The target is a volume per atom of 26.82 Å³ for SeCO (R3m), to within 0.09 Å³. The setting varied is biaxial strain in the (10-10) plane, and each run uses HSE06+D3 in VASP. Calculations are available only at the following settings: 0, +1.5, +3 and +4.5 %.

The first run, at 0 %, gives 25.68 Å³. At this point the value is too low. From physics, stretching a crystal usually gives it more volume, so +1.5 % comes next, with a result of 26.25 Å³. On a straight line through the previous two results the target falls at about +3.0 %. Running at +3 %, the nearest setting, gives 26.83 Å³. The search is complete after three runs, since the result lies within the tolerance.